WMo2C3 (P-6m2): finding the strain along [1-100] under uniaxial stress that gives the wanted mean nearest-neighbour distance

The task: find the strain along [1-100] under uniaxial stress at which WMo2C3 (P-6m2) has a mean nearest-neighbour distance of 2.1977 Å, within 0.0004 Å. We use r2SCAN in VASP for each run. Only a fixed set of settings can be run: -2, -1, 0, +1 and +2 %.

First run: at −1 %, we get 2.1894 Å.

With the value too low, we look to what we know: stretching a crystal usually moves its atoms apart. This points to 0 %, which gives 2.1976 Å.

Good, that is within the tolerance. No more runs are needed.